Selecting from crystals that contain lanthanum by formation energy

Which of 9 crystals that contain lanthanum has a formation energy of -1.42 eV/atom, within 0.09 eV/atom? We calculate the formation energy one candidate at a time with PBEsol in VASP.

Each candidate's mean nearest-neighbour distance, taken from earlier calculations, is listed in the table.

| candidate | structure | mean nearest-neighbour distance (Å) |
|---|---|---|
| La2TiCoS6 | P4/mmm | 2.415 |
| La2NiSi3 | P-6m2 | 2.603 |
| La5Sn3 | P6_3/mcm | 3.267 |
| LaCu3S3 | R-3 | 2.389 |
| LaVO3 | cubic perovskite | 2.080 |
| CaLa2FeO6 | R-3 | 2.019 |
| LaMnAg2 | P4/mmm | 2.874 |
| LaSb | rock salt | 3.225 |
| La2Ti3PdO10 | I-4m2 | 1.986 |

Guided by earlier results, in which crystals that contain lanthanum with a larger mean nearest-neighbour distance mostly show a higher formation energy, the search proceeds accordingly. First, CaLa2FeO6 is calculated: -2.79 eV/atom. The result falls short of the target. Next is La2NiSi3, with a larger mean nearest-neighbour distance of 2.603 Å, which yields -0.75 eV/atom. A linear estimate places the target near a mean nearest-neighbour distance of 2.411 Å. The closest remaining candidate, La2TiCoS6 at 2.415 Å, yields -1.43 eV/atom. This crystal is the one sought, and the search ends.